Density of ZrHfS4 (P-3m1) as a function of strain along [1-100] under uniaxial stress

Target: density of ZrHfS4 (P-3m1) equal to 5.17 g/cm³ (tolerance 0.01 g/cm³). Varied: strain along [1-100] under uniaxial stress. Method: PBE+D3(BJ), VASP 6.6.1. The data set contains runs at -2.4, -1.6, -0.8 and 0 % and at no other settings.

The search starts at -1.6 %, which gives 5.14 g/cm³.

Value so far: too low. Physically, stretching a crystal usually lowers its density. The search therefore moves to -2.4 %, with the result 5.17 g/cm³. That lies within the tolerance, so no further runs are made.